# Adjusting biaxial strain in the (110) plane to reach a specified in-plane stress in MnN (zinc blende)

At which biaxial strain in the (110) plane does the in-plane stress of MnN (zinc blende) reach 5.35 GPa, within 0.50 GPa? Calculations with r2SCAN in VASP are used to find it. Runs are possible at -2, -1, +1 and +2 % only.

The first run, at +1 %, gives 2.80 GPa. More stretching needs more tensile stress. With the value too low, +2 % is the next setting, and it yields 5.58 GPa. This is within the tolerance, and the search ends after two runs. An interpolation between the runs gives about +1.92 % for exactly 5.35 GPa.